This search seeks the pressure for which the maximum zone-centre phonon frequency without LO shift of Al2GaP2N (P3m1) equals 703 cm⁻¹ within 1 cm⁻¹. All runs are PET-OMAD-S+D3(BJ) calculations in UPET. Only the settings 0, 1.5, 3 and 4.5 GPa are available for calculation.

At 0 GPa, the first run yields 687 cm⁻¹. At the starting setting, which lies at one end of the range, the value came out too low. All remaining candidates lie on one side of this setting. Of these, 3 GPa was run next. Its result is 703 cm⁻¹. This is within the tolerance. The search is complete.